## ZrTi3NbN5 (I4mm): setting the density of states near the Fermi level by biaxial strain in the (001) plane

At which biaxial strain in the (001) plane does the density of states near the Fermi level of ZrTi3NbN5 (I4mm) reach 0.385 states/eV per atom, within 0.008 states/eV per atom? Calculations with LDA in Quantum ESPRESSO 7.5 answer this. Structures used here were relaxed beforehand with PBE. Runs are possible only at -3, -1.5, 0, +1.5 and +3 %.

First run: −3 %, giving 0.336 states/eV per atom.

Too low: that was the outcome of the first run, made at the end of the available range. With the search now confined to one side, 0 % is tried next and gives 0.408 states/eV per atom.

A straight line through the last two runs reaches the target at about −1.0 %. The nearest available setting, −1.5 %, gives 0.368 states/eV per atom.

Neither −1.5 % nor 0 % hits the target of 0.385 states/eV per atom within the tolerance, although the two neighbouring settings bracket it. With 0.368 states/eV per atom, −1.5 % comes closest. On a straight line between their results, the target falls at about −0.9 %.